For CuPt (R-3m), which biaxial strain in the (0001) plane brings the mean nearest-neighbour distance to 2.654 Å? We accept a result within 0.001 Å. Calculations are done with r2SCAN, using GPAW 26.7.0. Runs are possible only at -1, -0.5, 0, +0.5 and +1 %.

The search begins at 0 %, where the value is 2.649 Å. The result lies below the target. To see which way to move, we run at -0.5 %. The value there is 2.651 Å. From the last two runs, a linear estimate gives about -1.25 %. The closest setting we can use is -1 %. This gives 2.654 Å. The tolerance is met, and no further run is needed.